Objective: a volume per atom of 15.1 Å³ ± 0.2 Å³ among 9 crystals that contain nickel. Method: PBEsol in VASP, one candidate per run.

The known mean atomic mass of each candidate is listed below.

```
candidate,structure,mean atomic mass (u)
InNi4Bi,F-43m,93.1
FeCoNi2,R-3m,58.0
Fe13Ni3,P4/mmm,56.4
CoNiSbI,P3m1,91.6
Ni3Pt2Ru3,P4mm,108.7
Co3NiSiGe,Pm,56.0
NiPtSiGe,Pmn2_1,88.6
Fe2Ni5,C2/m,57.9
Mn2Fe5Ni,Amm2,56.0
```

In earlier results for crystals that contain nickel, mean atomic masses and volumes per atom mostly moved in the same direction: a higher mean atomic mass, a larger volume per atom. This trend guides the selection here.

First candidate: CoNiSbI. Calculated volume per atom: 17.6 Å³.

The result is too high. FeCoNi2, with a lower mean atomic mass (58.0 u), follows and gives 10.6 Å³.

This is too low, so a crystal with a higher mean atomic mass is next: NiPtSiGe, with 88.6 u. It gives 14.1 Å³.

Search stopped. Judging by the results and the rule that guided the search, the mean atomic mass of the wanted crystal should lie between 88.6 u and 91.6 u. None of the candidates left untried has a mean atomic mass in that range. The closest result came from NiPtSiGe, at 14.1 Å³. In total, three runs were made.